The question was which of 16 crystals of three elements comes to a Debye temperature of 315.46 K, within 10.00 K. I calculated the Debye temperature one candidate at a time with MACE-MPA-0 in MACE 0.3.16. Below is a table of the candidates with their mean atomic mass, known in advance.

```
candidate            mean atomic mass (u)
ZrMoN2 (R-3m)                        53.8
Ni3IrSi8 (Cmmm)                      49.4
HfGeO4 (C2/m)                        52.5
In3Ni2Au (Cmmm)                     109.8
NbCo6Si6 (P6/mmm)                    47.3
Zn12WMo (R-3m)                       76.0
Hf2Ta3N5 (Amm2)                      97.0
Ti2Al3C4 (P6_3/mmc)                  25.0
Sc6TiTe2 (P-62m)                     63.6
Pd3PtS4 (Fmmm)                       80.3
Nb2BO (R-3m)                         53.2
TaNbN (Cm)                           96.0
ZrRuN (Pmn2_1)                       68.8
Ni3Au2Sb2 (Cm)                      116.2
MnFe2Co (Pmmm)                       56.4
Co3Cu3Sn2 (Pmm2)                     75.6
```

Earlier results for crystals of three elements show that those with a higher mean atomic mass mostly have a lower Debye temperature, and I used this to guide the choice.

I started with MnFe2Co, whose Debye temperature came out at 470.90 K. That is too high, so next I took a crystal with a higher mean atomic mass: Pd3PtS4, whose mean atomic mass is 80.3 u. It gave 235.40 K. On a straight line through the previous two points the target falls at a mean atomic mass of about 72.2 u. Taking the nearest candidate left, Co3Cu3Sn2 (75.6 u), gave 316.01 K. That matches 315.46 K, so this crystal is the one the search was after.